### Data for crystals of space group Cm: locating a given bulk modulus

The aim is to find which of 12 crystals of space group Cm has a bulk modulus of 38.6 GPa, to within 5.0 GPa. The bulk modulus is calculated with PET-OMAD-S in UPET, one candidate at a time. Values of the volume per atom for all candidates, obtained in earlier calculations, are collected in the table below.

```
candidate     volume per atom (Å³)
GeSn2Te3Se                  28.893
ScGa5N6                     11.833
Cs4GeSnICl11                31.480
YScIn2N4                    12.657
Si8SnC3                     15.424
Al6SbAs4P                   23.384
In5AsP4                     25.944
B4P3N                       10.115
GaB4As5                     15.107
ZnCdHgSe3                   26.242
Mg3Cd5Te8                   33.896
AlIn4As3P2                  25.901
```

For crystals of space group Cm, previous results indicate that the volume per atom and the bulk modulus tend to move in opposite directions, a larger volume per atom mostly accompanying a lower bulk modulus. The next candidate is chosen with this in mind. For YScIn2N4, the first candidate, the bulk modulus comes out at 171.2 GPa. The value is too high. A crystal with a larger volume per atom is taken next, Cs4GeSnICl11 (31.480 Å³), and gives 10.6 GPa. A straight line through the last two results puts the target at a volume per atom of about 28.198 Å³. Of the candidates left, GeSn2Te3Se comes closest (28.893 Å³), and it gives 36.2 GPa. This is the crystal sought, as its value is close enough to 38.6 GPa.